Choosing the biaxial strain in the (11-20) plane that gives Sc2GaInO6 (R3) a wanted density

For Sc2GaInO6 (R3), where does the density hit 5.564 g/cm³, to within 0.010 g/cm³, as we vary the biaxial strain in the (11-20) plane? We find out with PBEsol in the unnamed plane-wave code. Now, runs can be done at -2, -1, 0, +1 and +2 %, but not at any other setting.

First we try 0 %. That gives 5.441 g/cm³. What we have so far is too low. Physics helps here: stretching a crystal usually lowers its density. Following that, the next setting is -1 %, and it gives 5.503 g/cm³. Following a straight line through the last two results lands us near -2.0 %. Running at the closest setting, -2 %, we get 5.566 g/cm³. This lands close enough to 5.564 g/cm³, so we are done after three runs.